This search asks which biaxial strain in its plane gives Cu2WSe2S2 (single layer) a minimum direct gap of 2.595 eV, with a tolerance of 0.004 eV. The answer comes from a series of calculations with HSEsol in VASP 6.6.1. Before these calculations, the crystal structures had already been relaxed with a different method, PBE. Only -1.6, -0.8, 0, +0.8 and +1.6 % are available as settings for the runs, and any answer must be chosen from among them.

We begin with a first run at 0 %, which gives 2.605 eV. So far the result is too high. With only one point we do not know which way the setting should move, so a second run at +0.8 % follows, giving 2.620 eV.

A straight line through the last two runs reaches the target at about −0.53 %. The nearest setting available is −0.8 %, and it gives 2.583 eV. The search stops at this point because the target 2.595 eV falls between the results of the neighbouring settings −0.8 % and 0 %, and both lie outside the tolerance. The closer one is 0 %, giving 2.605 eV. Interpolating along a straight line between the two results places the target at about −0.36 %.